## Setting the density of Ge2Sb2Te3Se2 (Cm) by adjusting the biaxial strain in the (001) plane

I want the biaxial strain in the (001) plane at which Ge2Sb2Te3Se2 (Cm) has a density of 5.287 g/cm³, to within 0.020 g/cm³. To find it, I run MACE-MPA-0 calculations in MACE 0.3.16. I can only carry out calculations at 0, +1.5, +3 and +4.5 % and at no other setting.

My first calculation is at +1.5 %, and the result is 5.420 g/cm³. With the value too high, I use the fact that stretching a crystal usually lowers its density and pick +3 % next. This gives 5.288 g/cm³. With this I have met the target of 5.287 g/cm³ after two runs.